### Determination of the strain along [0001] under uniaxial stress that gives AlFeBi2O6 (R3) a specified band gap

Calculations with WC in SIESTA are used to find the strain along [0001] under uniaxial stress at which the band gap of AlFeBi2O6 (R3) comes to 0.71 eV, to within 0.01 eV. Calculations are available only at -3, -1.5, 0, +1.5 and +3 %.

The first run, at 0 %, gives 0.85 eV. This is above the target. As a single run does not show which direction to take, a second run is made at +1.5 %. It gives 0.89 eV. The result moved the wrong way. A run at −3 %, on the opposite side, gives 0.71 eV. The result meets the target of 0.71 eV within the tolerance, so the search stops after three runs.